For TaNbP2 (Imm2), the share of P replaced by N is varied until the lattice parameter b equals 10.702 Å within 0.050 Å. Each run is a PET-MAD-S 1.6 calculation in UPET 0.3.1. The set of permitted settings is 0, 25, 50, 75 and 100 %. Runs outside this set are not possible.

A first calculation at 0 % returns 11.400 Å. First run at an extreme setting: value too high. Remaining settings are all on one side. Next run: 50 %, result 10.879 Å.

Drawing a straight line through the last two points puts the target near 67 %. The run at 75 %, the closest available setting, gives 10.717 Å. The target of 10.702 Å is met within tolerance, and the search stops here.